Among 13 oxygen vacancies, I wanted one with a defect formation energy of 3.912 eV, to within 0.100 eV. The defect formation energy was calculated with PBE in the unnamed plane-wave code for one candidate at a time. Earlier calculations already give the maximum shift of a host atom for all candidates. Here they are:

```
candidate   crystal structure                                      defect  max. shift of a host atom (Å)
Sr3As2O8                 R-3m   O vacancy (2-fold site), cell of 51 atoms                           0.26
MgZnO2                  P-4m2                 O vacancy, cell of 31 atoms                           0.23
ZrHfTi2O8                 I-4   O vacancy (site 2 of 2), cell of 23 atoms                           0.21
ZrTi2Pb3O9               Cmm2  O vacancy (next to 1 Ti), cell of 29 atoms                           0.36
Ag2O3                    Fdd2   O vacancy (3-fold site), cell of 29 atoms                           0.76
MgZn2Cd3O6               P3m1   O vacancy (site 3 of 6), cell of 35 atoms                           0.47
SnSiO4                   Cmmm   O vacancy (4-fold site), cell of 23 atoms                           0.84
ZrHf3O8                  Amm2   O vacancy (site 3 of 6), cell of 23 atoms                           0.08
HfTiPb2O6                P4mm  O vacancy (next to 1 Hf), cell of 29 atoms                           0.55
V2Mn2O7                  C2/m   O vacancy (2-fold site), cell of 32 atoms                           0.45
Al3GaO6                    Cm   O vacancy (site 5 of 6), cell of 39 atoms                           0.20
In4AsPO10                  P1  O vacancy (site 6 of 10), cell of 31 atoms                           0.48
BaTi2PbO6                Imm2   O vacancy (site 3 of 3), cell of 29 atoms                           0.14
```

Earlier results for oxygen vacancies show that those with a larger maximum shift of a host atom mostly have a lower defect formation energy. I used this to guide the choice.

For the O vacancy in MgZn2Cd3O6, the first one I calculated, the defect formation energy is 3.188 eV. Below the target, so I went to a smaller maximum shift of a host atom. The O vacancy in ZrTi2Pb3O9 (0.36 Å) gives 5.023 eV. From a linear estimate over the last two runs, the maximum shift of a host atom should be about 0.43 Å. The closest remaining candidate is the O vacancy in V2Mn2O7 at 0.45 Å, which gives 3.936 eV. That matches the target of 3.912 eV within the tolerance, so this crystal is the one, found after three runs.